The aim is to establish, by r2SCAN+D3(BJ) calculations in VASP, the biaxial strain in the (10-10) plane at which the strain normal to the plane of MgO (wurtzite) equals 1.14 % to within 0.20 %. Runs are limited to -2, -1, +1 and +2 %, and no intermediate settings are available.

The initial run was made at +1 % and gave −1.05 %.
The result stands too low, and a crystal that is stretched in a plane usually gets thinner across it. On that basis −1 % is chosen next and gives 1.10 %.
The value falls within tolerance, which concludes the search after two runs.